Which of 12 crystals of space group Cm has a maximum zone-centre phonon frequency without LO shift of 319 cm⁻¹, within 20 cm⁻¹? To answer this, candidates are calculated one after another using GFN1-xTB in tblite. The bulk modulus of each candidate is known from earlier calculations and is listed below.

| candidate | bulk modulus (GPa) |
|---|---|
| AlGa2As3 | 58 |
| SiSnC8 | 324 |
| Si3SnC4 | 191 |
| Al6GaAs6N | 66 |
| Ga5InAs5P | 61 |
| Ga4InAs2P3 | 67 |
| Al2Ga3InP6 | 71 |
| In4AsP3 | 64 |
| Al2Ga2InP5 | 71 |
| Ga5SbAs4 | 56 |
| Al5In3P8 | 69 |
| Ti3VC2N2 | 248 |

For crystals of space group Cm, previous results indicate that the maximum zone-centre phonon frequency without LO shift is mostly higher where the bulk modulus is higher, and the search makes use of this.

The search starts with In4AsP3, which gives 341 cm⁻¹. The result lies above the target. The next choice, AlGa2As3, has a lower bulk modulus of 58 GPa and gives 337 cm⁻¹. This crystal is therefore the one being looked for.